Using r2SCAN+rVV10 in VASP, the change in volume per atom is calculated for candidates from 12 point defects in crystals that contain selenium in turn until one lies within 0.200 % of -1.078 %.

The following values of the distance to the site's neighbours come from earlier calculations on the candidates.

| candidate | crystal structure | defect | mean distance to neighbours (Å) |
|---|---|---|---|
| GeBi2Se4 | R3m | Li-doped, cell of 28 atoms | 2.59 |
| Nb2WMoSe8 | Pmm2 | Br-doped, cell of 24 atoms | 2.69 |
| HfPtSe4 | P-3m1 | 25% Sb | 2.63 |
| SnSe2 | CdI2 type | W-doped, cell of 27 atoms | 2.54 |
| TaSe2 | CdI2 type | 25% P, −3% biaxial strain in the (0001) plane | 2.45 |
| GeSnSeS | Pm | 25% Bi | 2.90 |
| HgSe | P3_221 | Pb-doped, cell of 24 atoms | 2.98 |
| ZrHfSe4 | P-3m1 | Cl-doped, cell of 36 atoms | 2.71 |
| Ge4TeSeS2 | Pm | 12.5% Ga | 2.58 |
| ZrSe2 | CdI2 type | Ge-doped, cell of 27 atoms | 2.80 |
| NbMoTeSe3 | P3m1 | Sc-doped, cell of 24 atoms | 2.75 |
| Mo4Te7Se | P3m1 | I-doped, cell of 36 atoms | 2.79 |

In earlier results for point defects in crystals that contain selenium, the distance to the site's neighbours and the change in volume per atom mostly rise together: a larger distance to the site's neighbours comes with a larger change in volume per atom. This is used to select candidates.

For the first candidate, I-doped Mo4Te7Se, the change in volume per atom comes out as 0.016 %. Since the value is above the target, a crystal with a smaller distance to the site's neighbours is chosen next. This is Cl-doped ZrHfSe4 (2.71 Å), which gives -0.592 %. On a linear estimate, the target corresponds to a distance to the site's neighbours of about 2.65 Å. Among the candidates not yet tried, HfPtSe4 with 25% Sb is closest with 2.63 Å. Its result is 3.293 %. For HfPtSe4 with 25% Sb, the result departs from the rule of thumb and moves away from the target. Factors besides distance to the site's neighbours play a role here. The search proceeds. Since the value is above the target, a crystal with a smaller distance to the site's neighbours is chosen next. This is TaSe2 with 25% P (2.45 Å), which gives -3.961 %. Joining the two most recent results by a straight line indicates a distance to the site's neighbours of about 2.52 Å. Among those left, W-doped SnSe2 (2.54 Å) lies nearest and gives -1.072 %. This crystal is the one that was looked for, and the search ends here.